One candidate at a time, MACE-MPA-0 calculations in MACE 0.3.16 are used to find which of 9 crystals of space group P3m1 reaches a volume per atom of 25.7 Å³, to within 0.6 Å³.

Already available for all candidates is the mean atomic mass:

| candidate | mean atomic mass (u) |
|---|---|
| Ge2SnC3 | 50.0 |
| Mg3Zn2HgO6 | 41.7 |
| Si5C3 | 22.1 |
| Si3Sn13 | 101.7 |
| SiGeSn | 73.1 |
| BeCd5Se3S3 | 75.3 |
| VGeSnC | 63.6 |
| NbSi5C6 | 25.4 |
| AlGa3In4P8 | 59.0 |

Among crystals of space group P3m1, earlier results indicate that a higher mean atomic mass mostly goes with a larger volume per atom. The choice of candidates was guided by this. The search begins with NbSi5C6, which gives 11.2 Å³. The value falls short of the target. A higher mean atomic mass is chosen, that of SiGeSn (73.1 u), giving 26.1 Å³. The crystal sought is therefore this one. No further candidates were examined.